For Ga3SbS4 (I4/mmm) we search for the biaxial strain in the (001) plane that gives a volume per atom of 20.34 Å³ within 0.06 Å³. Each run is a PBE calculation in GPAW 26.7.0. Only -4.5, -3, -1.5 and 0 % are available as settings for a run.

Our first setting is -1.5 %. It gives 19.95 Å³. The value so far is too low. Since stretching a crystal usually gives it more volume, the next setting to try is 0 %, which gives 20.32 Å³. That meets the target of 20.34 Å³ within the tolerance, so no further runs are needed.